This entry looks for the biaxial strain in the (001) plane at which Pt8Si5Ge3 (Pm) has a strain normal to the plane of 1.050 %, within 0.100 %. The runs use PBE in Quantum ESPRESSO 7.5. Runs are available only at -1, -0.5, +0.5 and +1 %.

The search starts at +1 %. The result there is -1.021 %. The last result was too low. The choice of the next setting follows from the fact that a crystal that is stretched in a plane usually gets thinner across it. That setting is -0.5 %. It yields 0.530 %. The last two points, joined by a straight line, meet the target at about -1.00 %. The closest setting on offer is -1 %. There the value is 1.082 %. The result meets the target within the tolerance. No further runs are needed.